### Finding the biaxial strain in its plane that gives WMoSe4 (single layer) a chosen maximum zone-centre phonon frequency without LO shift

The goal is a maximum zone-centre phonon frequency without LO shift of 329.9 cm⁻¹ for WMoSe4 (single layer), with a tolerance of 0.6 cm⁻¹. We vary the biaxial strain in its plane and calculate each case with r2SCAN in VASP. Only a fixed set of settings can be run: 0, +1, +2 and +3 %.

The search begins at 0 %, and this run gives 341.4 cm⁻¹. The first setting tried was the outermost one available. The value it produced was too high. Only one direction is left open. The next run uses +1 % and returns 338.0 cm⁻¹. A linear estimate from the last two runs puts the target at about +3.4 %. The closest setting we can use is +3 %, and it gives 329.8 cm⁻¹. We are now within the tolerance, and the search is complete.